Which strain along [1-100] under uniaxial stress gives ZrSe2 (CdI2 type) a volume per atom of 24.31 Å³, within 0.03 Å³? We find out by calculation with PBE+D3(BJ) in GPAW. Runs are available only at -2, -1, 0, +1 and +2 %.

The search starts at -2 %, which gives 23.88 Å³.

At this point the value is too low. A known fact helps here: stretching a crystal usually gives it more volume. It points the search toward -1 %. The value for -1 % is 24.05 Å³.

We moved in the right direction, but too little. The next setting, +1 %, goes further. The result is 24.37 Å³.

The results at -1 % and +1 % bracket the target. We try 0 %, which lies between them. The result is 24.21 Å³.

0 % and +1 % are neighbouring settings. The target of 24.31 Å³ lies between their results. Neither result is within the tolerance. The closest run is +1 %, at 24.37 Å³. A straight line between the two results reaches the target at about +0.6 %.